**Finding the share of Hf replaced by Zr that gives HfRe2 (P6_3/mmc) a target lattice parameter c**

The target here is a lattice parameter c of 8.6474 Å for HfRe2 (P6_3/mmc), accepted within 0.0030 Å. Runs at different values of the share of Hf replaced by Zr are calculated with r2SCAN in VASP 6.6.1 until one meets it. No run can be made at settings other than 0, 25, 50, 75 and 100 %.

The starting point is 25 %, and the result there is 8.6043 Å. The value is too low. Since one run alone does not tell which direction raises it, a second run follows at 50 %, giving 8.6178 Å. Since the result moved toward the target but fell short, the next setting is 100 %, further in the same direction. It gives 8.6457 Å. The search is complete after three runs, because this value is within the tolerance.

For reference, the following table gives each run in sequence, as it was performed.

| share replaced (%) | c (Å) |
|---|---|
| 25 | 8.6043 |
| 50 | 8.6178 |
| 100 | 8.6457 |